A target maximum gap near the Fermi level among point defects in crystals that contain indium

The aim is to find which of 10 point defects in crystals that contain indium has a maximum gap near the Fermi level of 0.32 eV, within 0.03 eV. The maximum gap near the Fermi level is calculated for one candidate at a time with PBE+D3(BJ) in CP2K. Earlier calculations give the following values of change in volume per atom for the candidates.

| candidate | crystal structure | defect | change in volume (%) |
|---|---|---|---|
| GaIn3AsP3 | Pmm2 | 16.7% Cd | -0.54 |
| AlInAs2 | P-4m2 | 12.5% Cd, +2.4% biaxial strain in the (001) plane | 0.10 |
| GaInTeSe | R3m | 25% Si | -0.90 |
| InSb3Te3Se3 | R3m | 16.7% Sn | -0.63 |
| Al3GaIn2N6 | P31m | Si-doped, cell of 36 atoms | 0.20 |
| AlGaInP3 | P3m1 | Cd-doped, cell of 36 atoms | 0.94 |
| AlGaInSb3 | Imm2 | 6.67% Ge | -1.57 |
| Al3In2As5 | Imm2 | 10% Ge | 0.31 |
| AlIn4As5 | I-4m2 | 25% Mg | -1.27 |
| Ga2In3As2P3 | Cm | Si-doped, cell of 30 atoms | 0.44 |

The next candidate was chosen using a trend from earlier results for point defects in crystals that contain indium: a larger change in volume per atom mostly goes with a larger maximum gap near the Fermi level.

Starting with AlIn4As5 with 25% Mg, the calculated maximum gap near the Fermi level is 0.28 eV. The value lies below the target. The next candidate, GaInTeSe with 25% Si, has a larger change in volume per atom of -0.90 % and gives 0.20 eV. GaInTeSe with 25% Si moves the result away from the target instead of closer, so other factors besides the change in volume per atom matter. The search goes on. Since the value is too low, the next candidate is InSb3Te3Se3 with 16.7% Sn, with a larger change in volume per atom of -0.63 %. Its result is 0.26 eV. From a straight line through the last two results, the target should lie at a change in volume per atom of about -0.36 %. GaIn3AsP3 with 16.7% Cd, at -0.54 %, is the nearest of those left and gives 0.32 eV. This is within the tolerance, and the search ended after four runs with this crystal.